Target: a band gap of 0.80 eV (tolerance 0.02 eV) for SnBiSbTe4 (single layer), adjusted through the biaxial strain in its plane. Method: PW91, PySCF. Structural relaxation was carried out beforehand with PBE. The computed settings are restricted to -3, -1.5, 0, +1.5 and +3 %.

A first run was made at 0 %. It gives 0.71 eV. As the value is below the target and its dependence on the setting is not yet known, a further run was made at −1.5 %, yielding 0.75 eV. The last two results, connected by a straight line, meet the target at about −3.4 %. At −3 %, the closest available setting, the result is 0.81 eV. This value lies within the tolerance of the target, and the search stops here.